Adjustment of biaxial strain in its plane to obtain a given work function in TaS2 (single layer)

Calculations with PBEsol+SOC in VASP are used to identify the biaxial strain in its plane that brings the work function of TaS2 (single layer) to 5.991 eV, within 0.005 eV. Results can be obtained at 0, +1, +2 and +4 %, and at no other settings.

At 0 %, the first run produces a value of 5.935 eV.

The search began at the edge of the range of settings, where the computed value proved too low. All remaining candidates lie on a single side, and among them +2 % is examined next, with a result of 5.993 eV.

The target of 5.991 eV is met at +2 %, where the result is 5.993 eV. In all, two runs were made.